## A target density of states near the Fermi level for Fe5Co4Pd (P4/m): search over the strain along [110] under uniaxial stress

The density of states near the Fermi level of Fe5Co4Pd (P4/m) is to be brought to 0.795 states/eV per atom, within 0.009 states/eV per atom. The required strain along [110] under uniaxial stress is found by runs with PBEsol, done in VASP 6.6.1. Available settings: -2.4, -1.6, -0.8 and 0 %. No other settings can be run.

The starting point is 0 %. There, 0.950 states/eV per atom is found. Too high a value was returned by the first run. That run had been made at an extreme setting. For this reason the remaining candidates all lie on one side, and −1.6 % is taken next. The result is 0.795 states/eV per atom. This lies within the tolerance of the target. The search is finished after two runs.